To find the biaxial strain in the (001) plane that gives ZrO2 (I4_1/amd) a mean nearest-neighbour distance of 2.098 Å (within 0.003 Å), we ran a series of PBE calculations in GPAW 26.7.0. Only the settings -1.5, 0, +1.5 and +3 % can be used here, so any value in between has to be judged from these runs.

We start at 0 %. This gives 2.078 Å. At this point the result is too low. It is known that stretching a crystal usually moves its atoms apart. Following that, the next run uses +3 %, and the value there is 2.122 Å. The last two runs suggest, by a straight line, a setting of about +1.4 %. At +1.5 %, the closest available, the result is 2.099 Å. This is acceptably close to the target of 2.098 Å, so the search is complete.